The question is which of 12 crystals that contain osmium has a formation energy of -1.926 eV/atom, within 0.060 eV/atom. I calculate the formation energy for one candidate at a time with PBE in VASP 6.6.1. The table lists the known mean atomic mass of each candidate.

\begin{tabular}{lr}
\hline
candidate & mean atomic mass (u) \\
\hline
Ni3Os (I4/mmm) & 91.58 \\
Sc2Co2Os3C4 (Pbam) & 75.14 \\
CaOsSO2 (P4/mmm) & 58.87 \\
Fe5Pt2Os (Cmmm) & 107.45 \\
MnAl4Os (P4/mmm) & 58.85 \\
Li2NbOsO6 (R3) & 39.30 \\
Pr4MnOs (I-4m2) & 134.80 \\
Ni3OsB4 (Pm) & 51.19 \\
Sc6Ni16Os7 (Fm-3m) & 87.60 \\
Nb9Fe2Os4 (Cmm2) & 113.92 \\
LiOsGe2O6 (Fm-3m) & 43.84 \\
MgHfOs2C4 (P4mm) & 78.91 \\
\hline
\end{tabular}

Among crystals that contain osmium, a higher mean atomic mass has mostly gone with a higher formation energy in earlier results. I let this guide my choice. I begin with MgHfOs2C4 and obtain a formation energy of 0.359 eV/atom. The last value is too high. I continue with LiOsGe2O6, whose mean atomic mass of 43.84 u is lower, and get -0.876 eV/atom. With the result above the target, I go to a lower mean atomic mass and calculate Li2NbOsO6 (39.30 u). It gives -1.931 eV/atom. With this crystal the target is met, and I end the search after three runs.